For TeO2 (P4_12_12), the question is at which biaxial strain in the (001) plane the median optical transition energy reaches 5.421 eV, within 0.005 eV. Calculations with PBEsol in VASP answer it one run at a time. It helps to keep in mind that the calculations cover just 0, +1, +2 and +3 %, and nothing beyond these settings.

The search opens at 0 %, with a result of 5.526 eV. The first run already used a setting at one end of the available range, and its result came out too high. That leaves only settings on one side to try, so the next run uses +2 %. It gives 5.457 eV. A straight line through the last two runs reaches the target at about +3.0 %. The nearest available setting is +3 %, which gives 5.424 eV. The value now falls within the accepted range around the target, so the search is complete after three runs.